For YTaO4 (P-4m2), we search for the pressure that gives a density of 8.33 g/cm³ within 0.01 g/cm³. The calculations use r2SCAN in VASP 6.6.1. Calculations are possible at 0, 2, 4 and 6 GPa and at no intermediate or further settings.

A first calculation at 0 GPa gives 8.08 g/cm³. The current result is too low. It is known that pressure raises the density. The search accordingly steps to 4 GPa, where the value becomes 8.25 g/cm³.

A linear estimate from the last two runs places the target near 5.9 GPa. We run at 6 GPa, the closest setting available, and obtain 8.33 g/cm³. With this value inside the tolerance, no further run is needed.